### Matching a required formation energy within a set of crystals that contain hafnium

This search looked for a crystal among 12 crystals that contain hafnium whose formation energy was -0.8071 eV/atom to within 0.1000 eV/atom. Each candidate was calculated separately with PBEsol in GPAW. Values of mean atomic mass, available in advance for all candidates, are listed here.

```
candidate        structure  mean atomic mass (u)
Hf3Bi2S3             P-62m                 131.2
ZrHfNb4              F-43m                 106.9
Hf2TiV2N5             Immm                  57.7
HfFe2          cubic Laves                  96.7
Hf2Co12P7              P-6                  61.0
Cs2HfCdBr6           P-3m1                 103.6
ZrHfN2                C2/m                  74.4
HfWSiC                 R3m                 100.6
CaHf4Zn2SnO12         Immm                  59.8
Lu3YZr4Hf8           P-6m2                 150.4
Hf4NbN5               Immm                  87.7
HfTi2Pb3O9            P4mm                  69.3
```

The choice was guided by earlier results for crystals that contain hafnium: in most of them, a higher mean atomic mass came with a higher formation energy. Lu3YZr4Hf8 was calculated first and gave 0.0412 eV/atom. Since the last result exceeded the target, Hf3Bi2S3 was tried next, as its mean atomic mass of 131.2 u was lower. It gave -0.8594 eV/atom. This crystal met the tolerance, and the search ended with it. In total, two runs were made.